## Zn4Cd4Te7S (Cm): the biaxial strain in the (100) plane required for a given volume per atom

The biaxial strain in the (100) plane at which the volume per atom of Zn4Cd4Te7S (Cm) reaches 30.11 Å³, within 0.04 Å³, was determined by calculations with MACE-MPA-0+D3(BJ) in MACE. The answer has to be looked for among -2, -1, 0, +1 and +2 %, since runs are possible at these settings only.

The first run, at +1 %, gave 30.57 Å³.

So far the value is too high. The next setting, -1 %, was picked on the side indicated by the fact that stretching a crystal usually gives it more volume, and it gave 30.13 Å³.

With this result the target of 30.11 Å³ is reached within the tolerance, and the search was ended after two runs.